### Candidates among crystals of space group R3m for a wanted formation energy

The target was a formation energy of -0.9147 eV/atom, within 0.0600 eV/atom. The candidates were 11 crystals of space group R3m. I calculated one at a time, with rSCAN in VASP.

From earlier calculations, the candidates have the following volumes per atom.

```
candidate,volume per atom (Å³)
SiGeSn2,28.22
Ti2SiN,12.25
Al3In2As3P2,23.95
Al3GaSb2As2,26.12
Al3GaAs2P2,21.58
Tl3AsO3,21.02
AlGaO3,9.62
Ge5Sn4Pb,29.68
AlInSbN,21.62
MgSnSeC,21.81
Al3B2As3P2,18.21
```

Among crystals of space group R3m, a larger volume per atom mostly goes with a higher formation energy. That guides the choice here. First up was Al3In2As3P2. The result was -0.5285 eV/atom. The result was above the target. So I went to a smaller volume per atom and chose Tl3AsO3 (21.02 Å³). That gave -0.9565 eV/atom. This one fits, so I stopped here.